Runs with PBEsol in VASP determine at which pressure the minimum direct gap of Na3LiZn2S4 (Imm2) comes to 1.964 eV, within 0.020 eV. Runs can be made at 0, 5, 10 and 20 GPa and at no other settings.

We start at 0 GPa and obtain 1.587 eV. With the value of the first run too low at the extreme setting, the search can proceed in one direction only. It continues with 10 GPa, giving 1.810 eV. Fitting a straight line to the last two runs puts the target near 16.9 GPa. At 20 GPa, the nearest available setting, the result is 1.958 eV. This satisfies the target within tolerance, and the search ends.